### Setting the volume per atom of CdCuS2 (P-4m2) by variation of pressure

The question is at which pressure the volume per atom of CdCuS2 (P-4m2) reaches 21.2 Å³, within 0.1 Å³. Calculations with RPBE in VASP are used to answer it. Calculations could be carried out only at the following settings: 0, 2, 4 and 6 GPa.

The series began at 0 GPa, with a result of 22.5 Å³. Given that pressure lowers the volume per atom, a value that is too high indicates on which side the next setting should lie. Accordingly, 4 GPa was chosen and gave 21.2 Å³. This result falls within the accepted tolerance around the target of 21.2 Å³. No further setting was tested.